**On the biaxial strain in its plane required for a given mean nearest-neighbour distance of Ti2Te3S (single layer)**

The task is to find the biaxial strain in its plane at which the mean nearest-neighbour distance of Ti2Te3S (single layer) reaches 2.568 Å, within 0.002 Å. This is answered by calculations with WC in GPAW. The settings for which runs can be made are limited to -3, -1.5, 0, +1.5 and +3 %. Values between or beyond these cannot be calculated.

A first run is made at +1.5 %. It gives 2.583 Å. The current value is too high. It is known that stretching a crystal usually moves its atoms apart, so the search continues with 0 %, which yields 2.573 Å. The direction was correct but the step was insufficient. At −1.5 %, further along, the result is 2.565 Å. The target of 2.568 Å lies between the results for −1.5 % and 0 %, which are neighbouring settings, but neither result is within the tolerance. The closer of the two is −1.5 %, with 2.565 Å. A straight line between the two results reaches the target at about −0.9 %.